Out of 14 crystals that contain silver, the goal is one with a maximum zone-centre phonon frequency without LO shift of 935 cm⁻¹, within 30 cm⁻¹. Candidates are calculated one after another with PBEsol in VASP. Previous calculations have already provided the mean nearest-neighbour distance of all candidates, as shown here:

| candidate | structure | mean nearest-neighbour distance (Å) |
|---|---|---|
| ZnAgH2 | P4/mmm | 1.89 |
| InCuAg2 | I4/mmm | 2.83 |
| CdAg2SnTe4 | I-42m | 2.75 |
| AgSn | I4_1/amd | 3.03 |
| CuAg2Sn | P3m1 | 2.72 |
| Ba2AgSb | Heusler | 3.55 |
| InCuAg2 | P4/mmm | 2.80 |
| AgPtW2 | Pmm2 | 2.73 |
| Ag4TeSe | Pc | 2.73 |
| LiAgCl2 | R3m | 2.40 |
| TaNbAg2O6 | Fm-3m | 2.14 |
| MgAg3 | Cu3Au type | 2.88 |
| AgInTe2 | I-42d | 2.76 |
| SrAgTeF | P4/nmm | 2.68 |

Among crystals that contain silver, a larger mean nearest-neighbour distance has mostly gone together with a lower maximum zone-centre phonon frequency without LO shift in earlier results, and we can use that to pick candidates.

I started with ZnAgH2, which gives 1738 cm⁻¹. That is too high, so the next candidate should have a larger mean nearest-neighbour distance: SrAgTeF, with 2.68 Å. It gives 253 cm⁻¹. The linear estimate through the last two runs is a mean nearest-neighbour distance near 2.32 Å. The best match left is LiAgCl2, with 2.40 Å, giving 338 cm⁻¹. Too low. A smaller mean nearest-neighbour distance should help, so TaNbAg2O6 is next, with a mean nearest-neighbour distance of 2.14 Å, and it gives 944 cm⁻¹. So this crystal is the one, found after four runs.